Value of biaxial strain in the (0001) plane giving a required maximum zone-centre phonon frequency without LO shift for HfS2 (CdI2 type)

For HfS2 (CdI2 type), the biaxial strain in the (0001) plane is varied until the maximum zone-centre phonon frequency without LO shift is 348.3 cm⁻¹ within 0.5 cm⁻¹. All runs use LDA in SIESTA 5.4.2. Calculations can be run at -1, -0.5, 0, +0.5 and +1 % only.

A first run at 0 % yields 343.5 cm⁻¹.

This is too low, and one run does not show which way to go. A second run at -1 % gives 348.2 cm⁻¹. This meets the target within the tolerance. The search ends after two runs.